At which biaxial strain in the (001) plane does the density of Li5CuSO2 (P4/mmm) come to 2.201 g/cm³, within 0.007 g/cm³? We answered this with RPBE calculations in SIESTA. Only -1.2, 0, +1.2 and +2.4 % are available as settings for the runs.

Starting at 0 %, we obtain 2.223 g/cm³. The current result is too high. Because stretching a crystal usually lowers its density, the search moved to +1.2 %, which gave 2.188 g/cm³. The search ended without a setting that meets the tolerance. The results for the neighbouring settings 0 % and +1.2 % bracket the target of 2.201 g/cm³, yet both miss it. +1.2 % comes closest, at 2.188 g/cm³. A linear fit between the two points crosses the target at about +0.8 %.